PBEsol calculations in FLEUR, done one candidate at a time, are used to find which of 9 crystals that contain hydrogen has an effective electron mass within 0.01 mₑ of 0.56 mₑ. Before these calculations, all structures were relaxed with a different method, PBE. Earlier calculations provide the band gap of all candidates, listed here.

```
candidate	band gap (eV)
MgH2 (Pbcn)	3.4
NaLiSiH6 (F-43m)	1.3
LaHO (Fddd)	2.1
BaLiPdH3 (P6_3/mmc)	1.2
MgTlH3 (cubic perovskite)	0.7
Cs2KScH6 (Fm-3m)	2.7
AlH3 (R-3c)	2.0
Li2PdH4 (I4/mmm)	1.2
HgHF (half-Heusler)	0.6
```

For crystals that contain hydrogen, earlier results suggest that the effective electron mass is mostly larger where the band gap is larger. We use this as a guide.

The search begins with MgTlH3, for which the effective electron mass is 0.24 mₑ.

The value is too low. Cs2KScH6, whose band gap is larger at 2.7 eV, comes next and gives 0.76 mₑ.

From a straight line through the two most recent results, the target corresponds to a band gap of about 1.9 eV. The closest remaining crystal is AlH3 (2.0 eV), with a result of 0.30 mₑ.

We next take LaHO, whose band gap of 2.1 eV is closest to the linear estimate of 2.4 eV from the last two results. It gives 0.55 mₑ.

This crystal therefore meets the target of 0.56 mₑ, and the search is complete.